# Tuning the maximum zone-centre vibration frequency of SiC (zinc blende) by share of Si replaced by Sn

I need the share of Si replaced by Sn at which SiC (zinc blende) has a maximum zone-centre vibration frequency of 798.46 cm⁻¹, with a tolerance of 9.00 cm⁻¹. To find it I ran LDA calculations in VASP 6.6.1 at several settings. The settings open to me are 0, 25, 50, 75 and 100 %. Nothing in between can be run.

At 100 % the result is 644.88 cm⁻¹. I began at one end of the available settings. The value was too low, so the only settings left to try were on one side, and I continued with 50 %. It gave 726.65 cm⁻¹.

A straight line through the last two runs reaches the target at about 6 %. The nearest available setting is 0 %, which gives 824.65 cm⁻¹. From the last two runs, a linear estimate points to about 13 %, so I chose 25 % as the nearest available setting. It gives 796.44 cm⁻¹. This value is acceptable, and I stopped the search.